## Adjusting the share of Sb replaced by As to give BSb (zinc blende) a chosen band gap

Here I looked for the share of Sb replaced by As that gives BSb (zinc blende) a band gap of 0.952 eV, allowing a deviation of 0.020 eV. All runs used AM05 in VASP. Since the calculations can only be done at 0, 25, 50, 75 and 100 %, the question really comes down to which of these settings gets closest.

Starting at 0 %, the value is 0.702 eV.

Starting at an extreme setting has a useful consequence here: the value was too low, so every remaining candidate lies on the same side. The next run used 50 % and returned 0.768 eV.

The value moved toward the target, though not far enough. Going further, to 75 %, gives 0.939 eV.

Since this is within the tolerance, the search is finished, with three runs in total.